The task is to find which of 11 crystals of two elements has a Debye temperature of 279 K, within 20 K. The Debye temperature is calculated for one candidate at a time with SevenNet-0 in SevenNet 0.13.0. We start from the mean nearest-neighbour distance of the candidates, taken from earlier calculations and collected in the table below.

| candidate | mean nearest-neighbour distance (Å) |
|---|---|
| SnO2 (I4_1/amd) | 2.0873 |
| Ag5Au4 (I4/mmm) | 2.9336 |
| CoGe2 (fluorite) | 2.4570 |
| GeO2 (rutile) | 1.9002 |
| KSn2 (cubic Laves) | 3.4474 |
| WSi2 (P6_222) | 2.5744 |
| SiC (zinc blende) | 1.8959 |
| SiSn (Imm2) | 2.5364 |
| MgS (wurtzite) | 2.4647 |
| Fe3Sn (Cu3Au type) | 2.6965 |
| Fe5Ni3 (Cmmm) | 2.4451 |

Earlier results for crystals of two elements show that those with a larger mean nearest-neighbour distance mostly have a lower Debye temperature. This guides which candidate to try next.

The search begins with SnO2, whose Debye temperature is 361 K. Since the value is too high, we pick Fe5Ni3, whose mean nearest-neighbour distance is larger at 2.4451 Å. The calculation gives 352 K. Too high, so we choose a larger mean nearest-neighbour distance. The next candidate is WSi2 (2.5744 Å), which gives 291 K. Since this matches 279 K within the tolerance, the search ends with this crystal.